Which biaxial strain in the plane normal to [001] brings the shortest interatomic distance of YMn6Sn6 (P6/mmm) to 2.701 Å, within 0.003 Å? PBEsol calculations in the unnamed code are made at several settings to find out. The available settings are limited to -1.47, -0.99, 0, +0.59 and +3.69 %.

Starting at 0 % gives a value of 2.686 Å. So far the value was too low. The next setting, +0.59 %, lies on the side indicated by the fact that stretching a crystal usually moves its atoms apart. Its result was 2.690 Å. A linear estimate from the last two results puts the target near +2.21 %. The closest setting is +3.69 %, which gives 2.701 Å. The target of 2.701 Å is met within the tolerance, and the search is complete.